A band gap of 1.9 eV, with a tolerance of 0.1 eV, is to be found among 15 crystals that contain magnesium. Each candidate is calculated separately with AM05 in Quantum ESPRESSO.

The following table lists the previously calculated mean nearest-neighbour distance of each candidate.

| candidate | mean nearest-neighbour distance (Å) |
|---|---|
| MgRh (CsCl type) | 2.676 |
| MgCdSe2 (P-4m2) | 2.598 |
| La2MgO4 (I4/mmm) | 2.125 |
| MgHgS2 (P3m1) | 2.488 |
| MgZn2O3 (I-4m2) | 1.975 |
| MgOsO3 (R-3c) | 1.975 |
| MgHf3N4 (Pm-3m) | 2.232 |
| Mg3Al (Cu3Au type) | 3.086 |
| MgCdS2 (P3m1) | 2.478 |
| Mg2TeS (R3m) | 2.544 |
| MgTl (CsCl type) | 3.138 |
| Mg2GeO4 (spinel) | 1.873 |
| MgIn2O4 (spinel) | 2.079 |
| La2MgSiO6 (P4/mmm) | 1.984 |
| MgHgTeSe (R3m) | 2.690 |

Previous results on crystals that contain magnesium were used as a guide. For these, a larger mean nearest-neighbour distance has mostly been accompanied by a smaller band gap.

A first calculation for MgRh yields 0.0 eV. Too low a value is obtained, so the search moves to a smaller mean nearest-neighbour distance. La2MgSiO6, at 1.984 Å, gives 3.1 eV. A straight line through the last two results puts the target at a mean nearest-neighbour distance of about 2.252 Å. Of the remaining candidates, MgHf3N4 comes nearest (2.232 Å), and it gives 0.0 eV. A linear estimate from the last two results places the target near a mean nearest-neighbour distance of 2.080 Å. The closest remaining candidate is MgIn2O4, at 2.079 Å, which gives 1.9 eV. This crystal meets the tolerance and is the one that was looked for.